# Finding a crystal with a chosen mean nearest-neighbour distance among crystals of space group I-4

The question is which of 10 crystals of space group I-4 has a mean nearest-neighbour distance of 2.5846 Å, within 0.0200 Å. The mean nearest-neighbour distance is calculated with LDA in VASP, one candidate at a time. For each candidate the mean atomic mass is already available:

| candidate | mean atomic mass (u) |
|---|---|
| Ga4Sb2PN | 70.92 |
| HfZnCu2Se4 | 85.86 |
| In4Sb2AsP | 101.09 |
| Ga4Sb2AsP | 78.54 |
| Al2CuAgTe4 | 91.97 |
| Al4Sb2AsP | 57.17 |
| Pd3P | 87.56 |
| In2HgTe4 | 134.38 |
| Zn2SiGeP4 | 44.42 |
| Zr5SiN8 | 42.59 |

Among crystals of space group I-4, a higher mean atomic mass has mostly gone together with a larger mean nearest-neighbour distance in earlier results, and we can use that to pick candidates.

1. I started with Ga4Sb2PN, which gives 2.1844 Å.
2. To bring the value up, the next candidate needs a higher mean atomic mass. That is In4Sb2AsP, with 101.09 u, which gives 2.6157 Å.
3. A linear estimate from the last two results suggests a mean atomic mass of about 98.91 u. Among those left, Al2CuAgTe4 is closest with 91.97 u. Its result is 2.5790 Å.

So this crystal is the one, found after three runs.